# Crystals that contain oxygen: picking a crystal with the desired elastic constant C33

The task is to find, among 13 crystals that contain oxygen, one whose elastic constant C33 is 40.10 GPa within 10.00 GPa. The elastic constant C33 comes from MACE-MPA-0+D3(BJ) calculations in MACE, run for one candidate at a time. The table lists the volume per atom for each candidate, as obtained in earlier calculations.

| candidate | volume per atom (Å³) |
|---|---|
| SnO2 (rutile) | 12.33 |
| YScO3 (R32) | 13.18 |
| ZnSn3O4 (P4mm) | 17.18 |
| HfZn2SnO6 (R3) | 11.63 |
| Mg2ZnCdO4 (R3m) | 10.45 |
| Lu2O3 (R-3c) | 13.34 |
| Cs2MgS2O6 (R-3m) | 16.78 |
| ScGa3O6 (R3) | 10.28 |
| NbAlSi2O8 (I-4m2) | 9.92 |
| ScAlO3 (P6_3/mmc) | 10.40 |
| LuYO3 (P3m1) | 13.01 |
| Ba2Ti3PbO9 (P-3m1) | 12.69 |
| HfZn2GeO6 (R3) | 10.86 |

The choice follows a trend seen in earlier results for crystals that contain oxygen: those with a larger volume per atom mostly have a lower elastic constant C33.

1. I started with Lu2O3 and got an elastic constant C33 of 225.46 GPa.
2. Too high. The next candidate is ZnSn3O4, whose volume per atom is larger at 17.18 Å³, and it gives 25.20 GPa.
3. A straight line through the last two results puts the target at a volume per atom of about 16.89 Å³. Of the remaining candidates, Cs2MgS2O6 comes closest with 16.78 Å³, and it gives 44.03 GPa.

This is close enough to 40.10 GPa, and the search ends here after three runs.